This section determines which biaxial strain in the (001) plane brings the volume per atom of SiC (zinc blende) to 10.905 Å³ within 0.020 Å³, using PBEsol in SIESTA 5.4.2. Calculations are available only at 0, +1, +2 and +3 %.

The first run, at 0 %, gives 10.498 Å³.
So far the value is too low. It is known that stretching a crystal usually gives it more volume. The next run accordingly used +2 % and obtained 10.767 Å³.
A straight line through the previous two results crosses the target at about +3.0 %. Taking the nearest available setting, +3 %, yields 10.898 Å³.
The result is close enough to 10.905 Å³ to lie within the tolerance, so the search stops here.